It is to be found which of 12 films with (11-20) faces that contain tellurium reaches an ionisation energy of 4.83 eV to within 0.05 eV. For this, PBEsol calculations in the unnamed plane-wave code are run on one candidate at a time.

The band gap of each candidate, as known from earlier calculations, is listed in the following table.

```
candidate	crystal structure	film	band gap (eV)
GeSnTe2(11-20)	R3m	6.4 Å	0.3
CdPb3Te4(11-20)	R-3m	4.5 Å	1.1
Cd4TeS3(11-20)	R-3m	7.8 Å	0.2
Zn2Cd2TeS3(11-20)	P3m1	10.1 Å	1.2
PbTe(11-20)	NiAs type	9.0 Å	0.6
Hg2Pb3Te5(11-20)	–	11 Å, Hg at the surface	0.2
Mg2Zn2TeSe3(11-20)	–	8 Å, Te at the surface	2.2
MgTe(11-20)	NiAs type	6.3 Å	1.0
Mg2TeS(11-20)	P3m1	4.3 Å	2.6
Lu2Tl5Bi3Te10(11-20)	–	11 Å, Lu at the surface	0.4
Zn2Hg3Te4Se(11-20)	R3m	6.6 Å	1.1
ZnInAsTe(11-20)	R3m	6.4 Å	0.7
```

The selection is guided by a trend seen in earlier results for films with (11-20) faces that contain tellurium: where the band gap is larger, the ionisation energy is mostly higher as well.

A first calculation was made for Mg2TeS(11-20), giving 5.78 eV. The last result lies above the target, which points to a crystal with a smaller band gap. MgTe(11-20), at 1.0 eV, produces 5.39 eV. Since the result was too high, Hg2Pb3Te5(11-20) was chosen next for its smaller band gap of 0.2 eV. A value of 4.84 eV was obtained. With this result, the crystal sought is identified, and the search is stopped.